**Status of the search among crystals of space group R-3m for a wanted band gap**

This search covers 10 crystals of space group R-3m. The target is a band gap of 0.696 eV, with a tolerance of 0.100 eV, and I calculate the candidates singly with PBE in SIESTA. Before these calculations, the structures had been relaxed with PBEsol.

The mean atomic mass of each candidate is already known and is listed below.

```json
[
  {"candidate": "Nb2FePt3", "mean atomic mass (u)": 137.8},
  {"candidate": "AgSn", "mean atomic mass (u)": 113.3},
  {"candidate": "Zr3HfO8", "mean atomic mass (u)": 48.3},
  {"candidate": "TaCu", "mean atomic mass (u)": 122.2},
  {"candidate": "YScIn2N4", "mean atomic mass (u)": 52.4},
  {"candidate": "Mg3Zn2O5", "mean atomic mass (u)": 28.4},
  {"candidate": "Ta6Fe7", "mean atomic mass (u)": 113.6},
  {"candidate": "HfGeO4", "mean atomic mass (u)": 52.5},
  {"candidate": "AlAuO2", "mean atomic mass (u)": 64.0},
  {"candidate": "La2Ni7", "mean atomic mass (u)": 76.5}
]
```

Earlier results for crystals of space group R-3m show that those with a higher mean atomic mass mostly have a smaller band gap, and I used this to guide my choice. The first candidate is YScIn2N4, with a band gap of 1.089 eV. Above target, so the next candidate is HfGeO4, with a higher mean atomic mass of 52.5 u. It gives 1.568 eV. Against the rule of thumb, HfGeO4 took the result further from the target. The mean atomic mass is clearly not the only factor, and the search goes on. Since the result is too high, I moved to La2Ni7, whose mean atomic mass is higher at 76.5 u. The result is 0.000 eV. A straight line through the last two results puts the target at a mean atomic mass of about 65.8 u. Of the remaining candidates, AlAuO2 comes nearest (64.0 u), and it gives 0.720 eV. I therefore ended the search here, since this is the crystal I set out to find.